**Biaxial strain in the (100) plane needed to reach a target strain normal to the plane in LiBeAs (P4/nmm)**

The task is to find the biaxial strain in the (100) plane at which LiBeAs (P4/nmm) has a strain normal to the plane of 0.3 %, to within 0.1 %. The calculations use PBEsol in VASP 6.6.1. For this question, results exist at -3, -1.5, +1.5 and +3 % only.

The search starts at +3 %, and the value there is -0.5 %. The value so far is too low. Since a crystal that is stretched in a plane usually gets thinner across it, the next setting to try is -1.5 %, which gives 0.3 %. Since this lies within the tolerance, the search is finished.